We look for the pressure that gives Nb3Ru4Mo (Pmmm) a volume per atom of 15.616 Å³, within 0.050 Å³, using r2SCAN calculations in VASP 6.6.1. The available runs cover 0, 5, 10 and 20 GPa and nothing in between.

A first run at 10 GPa returns 15.012 Å³.

The value so far is too low. Since pressure lowers the volume per atom, the next setting to try is 0 GPa, which gives 15.591 Å³.

This lies close enough to the target to end the search.